Here we search among 11 crystals that contain nitrogen for a density of 8.4 g/cm³. A result within 0.3 g/cm³ counts as a match. We calculate the candidates one after another with MACE-MPA-0 in MACE.

Before we start, it helps to look at the known mean atomic mass of each candidate, listed below.

```
candidate     structure  mean atomic mass (u)
Ta2Nb3C2N3         Amm2                    71
B2AsN               R3m                    28
Ge2PNO               Cc                    41
Hf2CN              R-3m                    96
TaMo3N4           P-3m1                    66
HfTi2N3            C2/m                    53
Ta2NbCN2           P3m1                    82
Ti2MoN3           P-3m1                    39
Ga2InN3           P-3m1                    49
Sc2Al2GaInN6         C2                    34
Cr4CN3             Cmmm                    33
```

Among crystals that contain nitrogen, a higher mean atomic mass mostly goes together with a higher density, as earlier results show. This gives us a useful hint for choosing the next candidate. We begin the search with TaMo3N4. The result is 10.7 g/cm³. To bring the value down, a crystal with a lower mean atomic mass is needed. HfTi2N3, with a mean atomic mass of 53 u, gives 8.4 g/cm³. This matches the target of 8.4 g/cm³, so this crystal is the one we were looking for. The search took two runs.